It was to be determined which of 10 crystals that contain zirconium has a minimum direct gap of 4.21 eV within 0.10 eV. Candidates were calculated one after the other using VASP at the rVV10 level. The geometries used were obtained from a preceding relaxation with PBE. The mean atomic mass was available for every candidate in advance and is tabulated below.

| candidate | mean atomic mass (u) |
|---|---|
| ZrTiPb2O6 (Pmm2) | 64.9 |
| ZrTiSn2O6 (Pmm2) | 47.3 |
| Ba2ZrTiO6 (Pmm2) | 51.0 |
| NaLi2ZrCuSe4 (P-42m) | 56.4 |
| Sr2ZrTiO6 (Pmm2) | 41.0 |
| ZrTi3O8 (Cm) | 30.2 |
| ZrCdB2O6 (R-3) | 32.1 |
| ZrO2 (P4_2/nmc) | 41.1 |
| ZrSiC2 (P6_3mc) | 35.8 |
| Sr2Zr2Se5O (Amm2) | 76.9 |

In earlier results for crystals that contain zirconium, candidates with a higher mean atomic mass mostly showed a smaller minimum direct gap. The search is directed accordingly. The first candidate was Sr2Zr2Se5O, for which a minimum direct gap of 0.38 eV was obtained. The value falls short of the target. Accordingly, ZrCdB2O6, whose mean atomic mass is lower at 32.1 u, was calculated next and yielded 4.24 eV. This crystal meets the tolerance and is recorded as the result of the search, which required two runs.